# Finding the pressure at which BaSrHfTiO6 (F-43m) reaches a given band gap

The task is to find the pressure that brings the band gap of BaSrHfTiO6 (F-43m) to 2.681 eV, within 0.009 eV. Each run is a calculation with PBE in SIESTA. Before these calculations, all structures were relaxed with PBEsol. Only the settings 0, 5, 10, 15 and 20 GPa can be computed. Values between them are not available.

The first run, at 0 GPa, gives 2.480 eV. The value from the first run is too low. That run used the outermost setting, so nothing lies further in that direction. We therefore turn to 5 GPa, and obtain 2.548 eV. The last two runs define a straight line. It meets the target at roughly 14.8 GPa. The closest setting available is 15 GPa, with a result of 2.659 eV. The value approached the target without reaching it. We therefore go on to 20 GPa, which yields 2.705 eV. The settings 15 GPa and 20 GPa are neighbours, and the target of 2.681 eV lies between their results. Neither result is within the tolerance. The closest is 15 GPa, with 2.659 eV. A straight line between the two results reaches the target at about 17.4 GPa.